This search looks for the share of Mo replaced by Cr that brings the lattice parameter a of WMoN2 (R3) to 4.8973 Å within 0.0050 Å. All runs use r2SCAN in the unnamed code. The available settings were limited to 0, 33.3, 66.7 and 100 %.

The first run, at 0 %, gives 4.9204 Å. Starting at the edge of the range produced a result that was too high. The search therefore continues on the one remaining side with 33.3 %, for which the calculation gives 4.8940 Å. With this value inside the tolerance, the search stops after two runs. By interpolating between the runs, the setting that gives exactly 4.8973 Å comes to about 29.1 %.